**The density of HfTa2NbN4 (Cmmm) as a function of pressure**

For HfTa2NbN4 (Cmmm), the density depends on the pressure. We look for the setting that gives 13.14 g/cm³, within 0.01 g/cm³, using PBE in VASP 6.6.1. Only a fixed set of settings can be run: 0, 1.5, 3, 4.5 and 6 GPa.

A first calculation at 1.5 GPa gives 13.08 g/cm³. Here the result is too low. Since pressure raises the density, we can tell where to look rather than guess. The next run uses 3 GPa, and it yields 13.14 g/cm³. The result lies within the tolerance, so no further runs are needed.